For EuMg (CsCl type), we search for the strain along [001] under uniaxial stress that gives a volume per atom of 31.81 Å³, within 0.01 Å³, using PBE as implemented in VASP 6.6.1. We compute this quantity only at -3, -2, -1 and 0 %.

The first run, at -1 %, gives 31.90 Å³. With the current value too high, we turn to -2 %, because stretching a crystal usually gives it more volume. This run yields 31.80 Å³. This run satisfies the tolerance and completes the search.